**Screening films that contain oxygen by electron affinity**

Which of 11 films that contain oxygen has an electron affinity of 3.72 eV, within 0.10 eV? We calculated the electron affinity one candidate at a time with LDA in the unnamed plane-wave code. For each candidate the mean nearest-neighbour distance is already known from earlier calculations:

| candidate | crystal structure | film | mean nearest-neighbour distance (Å) |
|---|---|---|---|
| LuTaO4(010) | Pc | 10.1 Å | 1.9561 |
| InGaZnO4(11-20) | R3m | 4.9 Å | 1.9123 |
| GeO2(0001) | P3_121 | 11.2 Å | 1.7346 |
| MgSiO3(11-20) | R-3 | 9.4 Å | 1.7666 |
| NaNbO3(11-20) | R3c | 5.4 Å | 1.9468 |
| MnO2(100) | Pnma | 4.5 Å | 1.7833 |
| GaCuO2(10-10) | P6_3/mmc | 5.1 Å | 1.8312 |
| ScInO3(0001) | R-3 | 9.5 Å | 2.0375 |
| Mg2ZnCdO4(11-20) | P3m1 | 4.9 Å | 1.9154 |
| LaYO3(11-20) | P-3m1 | 5.6 Å | 2.2109 |
| CeO2(100) | I4_1/amd | 8.5 Å | 2.1271 |

For films that contain oxygen, earlier results show a smaller electron affinity mostly where the mean nearest-neighbour distance is larger, so this trend guides the search.

For GaCuO2(10-10), the first candidate, the electron affinity is 4.46 eV. This is too high, so we turned to a crystal with a larger mean nearest-neighbour distance: Mg2ZnCdO4(11-20), whose mean nearest-neighbour distance is 1.9154 Å, gives 4.09 eV. The last two results, taken on a straight line, call for a mean nearest-neighbour distance near 1.9996 Å, and the best match remaining, ScInO3(0001) with 2.0375 Å, gives 3.73 eV. The result falls within the tolerance, so this is the crystal the search was looking for.